**Finding the biaxial strain in the (001) plane that gives SiGe3 (P2_1/m) the density I want**

The aim is to locate the biaxial strain in the (001) plane for which the density of SiGe3 (P2_1/m) comes to 4.54 g/cm³ within 0.01 g/cm³, using PBEsol in GPAW 26.7.0. The choice is restricted to -2, -1, 0, +1 and +2 %, since those are the only settings at which runs can be made.

Starting at -2 %, the calculation yields 4.75 g/cm³.

The value so far is too high, and since stretching a crystal usually lowers its density, the next setting to try is 0 %, which gives 4.61 g/cm³.

Following a linear estimate based on the last two runs, the target lies near +1.0 %. The nearest available choice, +1 %, gives 4.54 g/cm³.

That meets the target within the tolerance, so we can stop here.